Calculations with SevenNet-0 in SevenNet were used to determine at which biaxial strain in the (001) plane the density of Pt8Si7Ge (Pm) comes to 12.18 g/cm³, within 0.01 g/cm³. Runs are available at -2.4, -1.2, 0, +1.2 and +2.4 % and at no other settings, which means the setting in question can only be one of these.

The search begins at 0 %, where the result is 12.12 g/cm³. It is known that stretching a crystal usually lowers its density. With the current value too low, this pointed the search toward -1.2 %, and the run there gave 12.15 g/cm³. A linear estimate from the last two results places the target near -2.4 %. The closest setting available is -2.4 %, where the value is 12.18 g/cm³. That is close enough to 12.18 g/cm³ to fall within the tolerance, and no further runs were needed.

The table below lists every run described above, in the order in which it was carried out.

| strain (%) | density (g/cm³) |
|---|---|
| 0 | 12.12 |
| -1.2 | 12.15 |
| -2.4 | 12.18 |